# Looking among films that contain arsenic for a set electron affinity

One at a time, 15 films that contain arsenic are calculated with PBE in Quantum ESPRESSO 7.5 until one has an electron affinity of 4.429 eV, within 0.060 eV.

Earlier calculations give the band gap of each candidate, as listed below.

```
candidate             crystal structure    film  band gap (eV)
Ga4SbAs2P(010)                       Cm   6.2 Å          0.309
Al3Ga2As5(11-20)                    R3m   6.1 Å          0.329
Al4GaSbAs4(11-20)                   R3m   6.2 Å          0.226
Y4CdAs4S(11-20)                     R3m   9.0 Å          1.142
AlIn4As5(11-20)                     R3m   8.6 Å          0.938
Al3Ga2As2P3(100)                   Imm2   4.0 Å          2.039
Ca4AsPI2(010)                      C2/m  10.9 Å          1.175
AlGa2InAs4(11-20)                   R3m   8.3 Å          1.147
CdHgAsI(11-20)                      R3m   6.9 Å          1.495
AlGa2In3As3P3(10-10)               P31m   6.2 Å          0.913
AlGa2SbAs2(11-20)                  P3m1   8.4 Å          0.952
ScAlAs2(11-20)                     R-3m   3.8 Å          0.890
Cd2AsCl(11-20)                     P3m1   9.0 Å          0.788
ZnSnAs2(11-20)                     P3m1   8.4 Å          0.536
AlAs(110)                   zinc blende   6.1 Å          0.334
```

Earlier results for films that contain arsenic show that those with a larger band gap mostly have a smaller electron affinity. This guides the choice here, though the rule is drawn from films that contain arsenic only.

1. The search starts with ScAlAs2(11-20), whose electron affinity comes out at 3.923 eV.
2. Below the target, so the search moves to a smaller band gap. ZnSnAs2(11-20), with 0.536 eV, gives 4.399 eV.

This is the crystal that was looked for, so the search ends here.